Finding the share of Ga replaced by Al that gives Ga5InN6 (Cm) a chosen lattice parameter a

For Ga5InN6 (Cm), we need the share of Ga replaced by Al at which its lattice parameter a comes to 11.9816 Å within 0.0200 Å. We find it with PBE runs in VASP. Only the settings 0, 40, 60, 80 and 100 % are available for runs.

The first run, at 80 %, gives 11.8392 Å. Too low so far. To find the right direction, a second run at 100 % is made, giving 11.7512 Å. Drawing a straight line through the last two points puts the target near 48 %. We run the closest available setting, 40 %, and get 11.9945 Å. The target of 11.9816 Å is thus met within the tolerance after three runs.